At which pressure does the mean nearest-neighbour distance of Si7Ge3 (Imm2) come to 2.3552 Å, within 0.0020 Å? We answer this with PET-MAD-S 1.6 calculations in UPET. Calculations are available only at 0, 2, 4 and 6 GPa.

A first run at 0 GPa returns 2.3722 Å. The value so far is too high. Since pressure usually brings the atoms closer together, the next run used 4 GPa, which gave 2.3376 Å. A straight line through the two most recent points meets the target near 2.0 GPa. The run at 2 GPa, the nearest possible setting, yields 2.3540 Å. This value falls within the tolerance, and no further runs are needed.